Among 9 sheets that contain sulfur, the one sought has an electron affinity of 5.48 eV, allowing 0.06 eV. Its electron affinity is obtained candidate by candidate with HSE06 in VASP 6.6.1. Structural relaxation preceded these calculations and was done with PBE+D3(BJ).

Earlier calculations give the band gap of each candidate, as listed below.

```
candidate          form  band gap (eV)
ZrSnS4         3 layers           0.96
ZrHfS4         2 layers           1.83
Hf2SeS3        2 layers           1.52
Cu2WS4         4 layers           2.23
Pt3SnS8    single layer           2.32
WMoS4          3 layers           1.59
HfS2           2 layers           1.94
HfTiS4         2 layers           1.03
Al2SeS     single layer           2.87
```

For sheets that contain sulfur, earlier results show that the electron affinity is mostly smaller where the band gap is larger. This rule guides which candidate comes next. The first candidate is Hf2SeS3, with an electron affinity of 4.94 eV. The value is below the target. A candidate with a smaller band gap, HfTiS4 at 1.03 eV, gives 5.46 eV. The search ends here, since this crystal meets the target of 5.48 eV.